A search of tin-doped crystals for a given substitution energy

The target is a substitution energy of -2.342 eV, within 0.090 eV, among 11 tin-doped crystals. Calculations with PET-OMat-S in UPET were done for one candidate at a time.

The table below lists the change in volume per atom of each candidate, taken from earlier calculations.

| candidate | crystal structure | defect | change in volume (%) |
|---|---|---|---|
| NbGa2SbO8 | Cm | Sn-doped, cell of 48 atoms | 1.5 |
| LiBi | P4/mmm | Sn-doped, cell of 32 atoms | -0.9 |
| Cu2Sb | P4/nmm | Sn-doped, cell of 24 atoms | -0.2 |
| Na4HgP2 | R-3m | Sn-doped, cell of 28 atoms | 3.5 |
| Ba2ZrTiO6 | P4mm | Sn-doped, cell of 40 atoms | 0.6 |
| PbO2 | P4_2/mnm | Sn-doped, cell of 24 atoms | -2.1 |
| ZrHfAl4C5 | R3m | Sn-doped, cell of 33 atoms | 2.0 |
| HfNbAl6 | C2/m | Sn-doped, cell of 24 atoms | 1.7 |
| AlGaInP3 | Imm2 | Sn-doped, cell of 30 atoms | 2.6 |
| SiGe | Imm2 | Sn-doped, cell of 30 atoms | 1.5 |
| Al4Ag | P-6m2 | Sn-doped, cell of 40 atoms | 2.2 |

In earlier results for tin-doped crystals, the change in volume per atom and the substitution energy mostly rise together, with a larger change in volume per atom going with a higher substitution energy, and this guided the choice. The calculation for Sn-doped Cu2Sb, the first candidate, gives -0.034 eV. Since the result is too high, I moved to Sn-doped PbO2, whose change in volume per atom is smaller at -2.1 %, and this gives -2.307 eV. The result is within the tolerance of the target, which means this is the crystal being looked for. The search took two runs.